I wanted to find the biaxial strain in the (0001) plane at which WMoSe2S2 (P-6m2) has a maximum zone-centre phonon frequency without LO shift of 451.4 cm⁻¹, give or take 0.5 cm⁻¹, and used PBE+D3(BJ) in the unnamed code to get there. The only settings I can do runs at are -1, -0.5, 0, +0.5 and +1 %.

I started at 0 % and got 455.1 cm⁻¹. This is above the target, but one run isn't enough to know where to go, so the second run was at -1 %, giving 460.1 cm⁻¹. That moves the value the wrong way, so I went to +0.5 % instead. The result is 452.5 cm⁻¹. That moves toward the target but falls short, so I pushed on to +1 %. The result is 449.8 cm⁻¹. So the search ends without a match. The neighbours +0.5 % and +1 % straddle 451.4 cm⁻¹, and neither is close enough. I would report +0.5 %, which gave 452.5 cm⁻¹, and note that a linear estimate places the target near +0.70 %.